Among 14 crystals of space group C2/m, which one has a volume per atom of 25.870 Å³ to within 0.600 Å³? We calculate the volume per atom with PBE in VASP, taking one candidate at a time.

The mean atomic mass of each candidate is already known and is listed in the table below.

| candidate | mean atomic mass (u) |
|---|---|
| Dy2Ga3Fe14C2 | 64 |
| Ba3Ti3O8 | 49 |
| InAgO | 80 |
| V3MnP3 | 43 |
| Ti4NbN5 | 35 |
| NaSn2As2 | 82 |
| Sc2Ga2SiO8 | 30 |
| Er2NiSiGe | 99 |
| Y5InN6 | 54 |
| FeO | 36 |
| V2CuO6 | 29 |
| Mg5In2 | 50 |
| Mg5Te3Se2 | 66 |
| NaAuO2 | 63 |

For crystals of space group C2/m, earlier results indicate that the volume per atom is mostly larger where the mean atomic mass is higher. The choice of candidates follows this trend.

1. For Ti4NbN5, the first candidate, the calculation yields 9.843 Å³.
2. To raise the value, the next candidate is NaSn2As2, with a higher mean atomic mass, namely 82 u. Its result is 26.818 Å³.
3. From a straight line through the two latest results, the target should be near a mean atomic mass of 79 u. The nearest candidate left is InAgO, at 80 u, with a result of 20.464 Å³.

The outcome of this search is negative. Judging from the values already obtained and from the rule that guided the choice of candidates, the crystal sought would have a mean atomic mass somewhere between 80 u and 82 u. Among the candidates not yet tried, there is none in this range. The closest value we obtained was 26.818 Å³, for NaSn2As2.